## Crystals that contain bromine screened for a target effective electron mass

There are 8 crystals that contain bromine to choose from. The aim is an effective electron mass of 0.310 mₑ, within 0.007 mₑ. Candidates are calculated one after the other with PBEsol in Elk.

We begin with known results. Earlier calculations provide the band gap of each candidate, as listed below.

\begin{tabular}{lrr}
\hline
candidate & structure & band gap (eV) \\
\hline
K2IBr & P4/mmm & 4.011 \\
CsSrBrCl2 & P4mm & 4.681 \\
TlBr & CsCl type & 1.590 \\
NaAgBr2 & P4/mmm & 0.801 \\
Cs2IBr & P4/mmm & 4.002 \\
Tl2IBr & P4/mmm & 1.483 \\
AgBr & rock salt & 0.492 \\
NaBr & rock salt & 4.081 \\
\hline
\end{tabular}

We draw on earlier results for crystals that contain bromine. In these, a larger band gap usually comes with a larger effective electron mass. The search is guided accordingly.

1. A first calculation, for TlBr, gives an effective electron mass of 0.176 mₑ.
2. This is too low. The next candidate should have a larger band gap. We take NaBr, with a band gap of 4.081 eV. It gives 0.307 mₑ.

The search is complete after two runs. This is the crystal sought.